This search asks which pressure gives Y2InCu3O6 (C2/m) an electronic permittivity of 4.90, within 0.01. The calculations are done with r2SCAN in the unnamed code. Runs can be done at 0, 4, 8 and 12 GPa, but not at any setting in between or beyond.

We start at 4 GPa and get 4.81. The value is below the target, but one run alone cannot tell us which way to move. A second run at 0 GPa gives 4.77. A straight line through the last two runs reaches the target at about 13.0 GPa. The nearest available setting is 12 GPa, which gives 4.89. This lies within the tolerance, and we stop here after three runs.